Finding the biaxial strain in the (001) plane that gives ZrHfCl8 (P2) its target volume per atom

For ZrHfCl8 (P2), we are looking for the biaxial strain in the (001) plane that gives a volume per atom of 28.01 Å³ within 0.05 Å³. Each run is a PBE+D3(BJ) calculation in VASP 6.6.1. The available settings are 0, +0.5, +1 and +1.5 %, and nothing in between can be run.

Starting from 0 %, we get 27.42 Å³. So far the result is too low. Since stretching a crystal usually gives it more volume, we moved to +1 % next, and that gave 27.86 Å³.

From the last two points, a straight line hits the target at roughly +1.34 %. The closest setting on offer is +1.5 %, with a result of 28.09 Å³. No setting meets the tolerance. The neighbours +1 % and +1.5 % bracket the target of 28.01 Å³, with +1.5 % nearer at 28.09 Å³. Drawing a straight line between their results, we would expect 28.01 Å³ at about +1.33 %.